Which of 12 crystals of three elements has a bulk modulus of 58.0 GPa, within 2.0 GPa? The bulk modulus is calculated with WC in SIESTA, one candidate at a time.

Earlier calculations give the mean nearest-neighbour distance for each candidate, as follows.

```
candidate           mean nearest-neighbour distance (Å)
Li2HgPb (P6_3/mmc)                                 2.86
Sn3TeSe2 (Immm)                                    3.02
Mg8SiGe3 (Pm-3m)                                   2.76
AlCuSn (Ima2)                                      2.65
MgAlSi (P4/nmm)                                    2.64
CaCuS2 (P4/mmm)                                    2.45
CuAsS2 (P3m1)                                      2.32
Ca3SbN (Pm-3m)                                     2.60
MgSn3Se4 (Pm-3m)                                   2.95
SrSb2O6 (P-31m)                                    2.09
Cs2PdI6 (Fm-3m)                                    2.98
Y2Be3As4 (P-6m2)                                   2.33
```

The choice is guided by earlier results for crystals of three elements: a larger mean nearest-neighbour distance usually comes with a lower bulk modulus.

1. The search starts with Sn3TeSe2, which gives 51.6 GPa.
2. The result lies below the target, so Cs2PdI6 is tried next, as its mean nearest-neighbour distance is smaller (2.98 Å). It gives 15.7 GPa.
3. Cs2PdI6 gives a result further from the target, contrary to the rule of thumb. So more than mean nearest-neighbour distance matters. To bring the result up, we pick a crystal with a smaller mean nearest-neighbour distance, namely CaCuS2 (2.45 Å), and obtain 70.8 GPa.
4. The last two results, joined by a straight line, suggest a mean nearest-neighbour distance of about 2.57 Å. The nearest candidate still available is Ca3SbN at 2.60 Å. It gives 63.8 GPa.
5. Following a linear estimate, the target should lie at a mean nearest-neighbour distance of about 2.72 Å. No remaining crystal is closer to this than Mg8SiGe3, at 2.76 Å. Its result is 56.0 GPa.

That is close enough to the target, and this crystal is the one looked for.